Lattice parameter a of WMoTe4 (single layer) as a function of share of Te replaced by Se

Target: lattice parameter a of WMoTe4 (single layer) equal to 3.387 Å (tolerance 0.010 Å). Varied: share of Te replaced by Se. Method: PET-MAD-S 1.6, UPET. Calculations are available only at 0, 37.5, 50, 75 and 100 %.

The search starts at 100 %, which gives 3.329 Å.

Result of the first run, at an extreme setting: too low. Settings on one side are therefore excluded, and 50 % is run next. It gives 3.442 Å.

A straight line through the last two runs reaches the target at about 74 %. The nearest available setting is 75 %, which gives 3.381 Å.

This is within the tolerance, and the search ends.